Finding the share of S replaced by Se that gives WMo3S8 (Imm2) the wanted density

The question is at which share of S replaced by Se the density of WMo3S8 (Imm2) reaches 6.944 g/cm³, within 0.080 g/cm³. We answer it with rVV10 calculations in the unnamed code. We can only run the calculation at a fixed set of settings, namely 0, 12.5, 50, 75 and 100 %.

The first run, at 0 %, gives 5.430 g/cm³. So the opening run was at the edge of the range, and it gave too low a value. There is no room to go further out, which means every remaining candidate is on one side. We take 12.5 % next and get 5.671 g/cm³. Using a straight line through the two latest runs, we'd expect the target at about 79 %. We run the nearest setting, 75 %, and get 6.761 g/cm³. We moved in the right direction but fell short, so the next run is further on, at 100 %, giving 7.152 g/cm³. The search stops with no setting found. The two neighbours 75 % and 100 % bracket the target, 6.944 g/cm³, but both results are outside the tolerance. We report 75 % as the closest, at 6.761 g/cm³, and note that a straight line between the two results reaches the target at about 87 %.